Which of the crystals that contain gallium has the mean nearest-neighbour distance we need

To find which of 11 crystals that contain gallium has a mean nearest-neighbour distance within 0.03 Å of 2.70 Å, I calculated the candidates in turn with PBEsol, using VASP 6.6.1.

For guidance I used the known mean atomic mass of each candidate, given in this table.

| candidate | structure | mean atomic mass (u) |
|---|---|---|
| Al3Ga2In3N8 | Pm | 42.3 |
| Sc3Ga2N5 | R-3m | 34.4 |
| GaCuF4 | R-3m | 34.9 |
| YGaRu3Bi | P-6m2 | 111.8 |
| Al2Ga3InP6 | P-4m2 | 47.0 |
| MgGaCu2 | I-4m2 | 55.3 |
| Al2GaSbN4 | Pm | 37.7 |
| Ga8AsP7 | Cm | 53.1 |
| Al3GaIn2Sb2As4 | Cm | 77.0 |
| Ga3In2As3P2 | Imm2 | 72.6 |
| YSc2GaN4 | I-4m2 | 38.1 |

For crystals that contain gallium, previous results suggest that a higher mean atomic mass tends to mean a larger mean nearest-neighbour distance, and I picked candidates accordingly. First up was Al2GaSbN4, at 1.94 Å. As the last result was too low, the search moved to a higher mean atomic mass and took YGaRu3Bi (111.8 u), giving 2.68 Å. That makes this the crystal I was after, matching 2.70 Å closely enough.